We search 11 crystals that contain nitrogen for a shear modulus of 111.78 GPa, within 6.00 GPa, calculating one candidate at a time with PET-MAD-S 1.6 in UPET 0.3.1.

The following table gives the formation energy of every candidate, as found in earlier calculations.

| candidate | structure | formation energy (eV/atom) |
|---|---|---|
| Ga3AsPN | Imm2 | -0.303 |
| ZnCdC2N4 | R-3m | -0.096 |
| Ta4WMoC2N4 | Cm | -0.720 |
| NbV3N5 | Cm | -1.165 |
| TaNbPN | P1 | -0.846 |
| Al2In5N7 | R-3m | -0.269 |
| Hf3Nb5C7N | Amm2 | -0.974 |
| AlN | rock salt | -1.490 |
| Ga3SbN4 | Pm | -0.145 |
| SiGe3Sn2N8 | C2 | -0.176 |
| In4Sb3N | P-4m2 | 0.025 |

Within crystals that contain nitrogen, those with a higher formation energy have in earlier results mostly shown a lower shear modulus, so the formation energy serves as a guide when choosing among the candidates.

ZnCdC2N4 is calculated first, and its shear modulus is 30.02 GPa. The value is too low. A lower formation energy should help, so we take TaNbPN, whose formation energy is -0.846 eV/atom, and obtain 132.86 GPa. A straight line through the last two results puts the target at a formation energy of about -0.692 eV/atom. Of the candidates left, Ta4WMoC2N4 comes nearest with -0.720 eV/atom, and it gives 147.83 GPa. With Ta4WMoC2N4, the value moved away from the target instead of towards it, which shows that the formation energy is not the only factor. We continue the search. Since the result is above the target, we turn to a crystal with a higher formation energy, namely Al2In5N7 (-0.269 eV/atom). It gives 110.86 GPa. The search is thus finished after four runs, since this crystal is the one we set out to find.